Calculations with PBE0 in the unnamed plane-wave code serve to determine the biaxial strain in the (001) plane at which Th2BrN2Cl (P2_1/m) reaches a band gap of 4.49 eV, within 0.02 eV. Relaxation of the structures had been done with r2SCAN in advance. Calculations can be carried out only at the following settings: -3, -1.5, 0, +1.5 and +3 %.

Starting at −3 %, the result is 4.19 eV. With the first run at the end of the available range and its result too low, all remaining candidates lie on one side. 0 % is tried next and gives 4.40 eV.

Drawing a straight line through the last two results points to about +1.3 %. At +1.5 %, the nearest setting available, the result is 4.48 eV. Here the result falls within the tolerance, which concludes the search.